## Finding the biaxial strain in the (001) plane that gives GaP (zinc blende) a chosen density

For GaP (zinc blende), we search for the biaxial strain in the (001) plane that gives a density of 4.10 g/cm³, within 0.01 g/cm³, using PBEsol as implemented in Quantum ESPRESSO. We compute this quantity only at -1.6, -0.8, 0, +0.8 and +1.6 %.

We start at 0 % and obtain 4.16 g/cm³. Because stretching a crystal usually lowers its density and the present value is too high, we choose +0.8 % as the next setting. It gives 4.13 g/cm³. The straight line through the two most recent points crosses the target at roughly +1.60 %. Running at +1.6 %, as close as the settings allow, gives 4.09 g/cm³. This result lies within the tolerance, and the search ends.

The runs appear below in the sequence in which we performed them.

| strain (%) | density (g/cm³) |
|---|---|
| 0 | 4.16 |
| 0.8 | 4.13 |
| 1.6 | 4.09 |